Target band gap for Ga2InN3 (I-4m2) through adjustment of the strain along [001] under uniaxial stress

The target is a band gap of 0.52 eV for Ga2InN3 (I-4m2), with a tolerance of 0.01 eV. We vary the strain along [001] under uniaxial stress and calculate each setting with PBE in GPAW 26.7.0. Only the settings -2, -1, 0, +1 and +2 % can be computed, and the search is restricted to these values.

We start at +1 % and obtain 0.49 eV. This is too low, and one run does not tell us which way to go, so a second run is made at −1 %. It gives 0.55 eV.

The last two points, joined by a straight line, suggest about 0.0 %. We take the nearest available setting, 0 %, which gives 0.52 eV. Since this is within the tolerance, we stop here.

All runs from this section are summarised below, listed in the order in which they were done.

```
strain (%)  band gap (eV)
1                    0.49
−1                   0.55
0                    0.52
```